We look for the share of Ga replaced by In at which GaSb (zinc blende) has a lattice parameter a of 6.212 Å. A result within 0.020 Å of this counts as a match. All runs use PBEsol in VASP. We cannot choose any setting we like here. The only ones we can run are 0, 25, 50, 75 and 100 %.

Our first calculation is at 100 %, and the result is 6.522 Å.
A value that is too high at an extreme setting narrows the search a good deal: only the settings on one side are left. Following this, we move on to 75 %. The calculation gives 6.420 Å.
If we draw a straight line through the last two results, it meets the target at roughly 24 %. We take the closest available setting, 25 %, and get 6.218 Å.
Because this is within the tolerance, the search is finished after three runs.

To keep track of the steps, all runs are collected here in the order they were carried out.

```json
[
  {"share replaced (%)": 100, "a (Å)": 6.522},
  {"share replaced (%)": 75, "a (Å)": 6.420},
  {"share replaced (%)": 25, "a (Å)": 6.218}
]
```